The question was which of 12 films that contain oxygen had an electron affinity of 5.9 eV, within 0.2 eV. We calculated the electron affinity one candidate at a time, with WC in Quantum ESPRESSO 7.5. Before any of this, the crystal structures had been relaxed with r2SCAN. The table below gave the band gap for every candidate, taken from earlier calculations.

| candidate | crystal structure | film | band gap (eV) |
|---|---|---|---|
| BaO2(110) | I4/mmm | 16.0 Å | 2.15 |
| Ta2O5(001) | C2/c | 8.0 Å | 3.05 |
| KAlMo2O8(10-10) | P-3m1 | 9.7 Å | 0.54 |
| MgO(001) | rock salt | 4.2 Å | 3.46 |
| CaMoO4(001) | I4_1/a | 8.5 Å | 3.37 |
| K2HBrO(100) | P2_1/m | 12.6 Å | 3.39 |
| Li2SiO3(110) | Cmc2_1 | 14.0 Å | 4.39 |
| RbBrO3(11-20) | R3m | 12.3 Å | 4.15 |
| MoPbO4(001) | I4_1/a | 12.0 Å | 2.66 |
| HfMoN2O2(001) | C2/m | 13.0 Å | 1.22 |
| SrZrO3(100) | Pnma | 8.7 Å | 3.53 |
| HfGeO4(10-10) | P6_3mc | 5.2 Å | 1.20 |

Earlier results for films that contain oxygen showed that those with a larger band gap mostly had a smaller electron affinity. We used that to guide the choice.

1. First up was CaMoO4(001). Its electron affinity was 4.0 eV.
2. It was too low, so we went for a crystal with a smaller band gap. That was MoPbO4(001), at 2.66 eV, and it came out at 4.4 eV.
3. The value was too low. Next came HfMoN2O2(001), a crystal with a smaller band gap (1.22 eV), and it gave 5.8 eV.

HfMoN2O2(001) met the target with 5.8 eV, after three runs.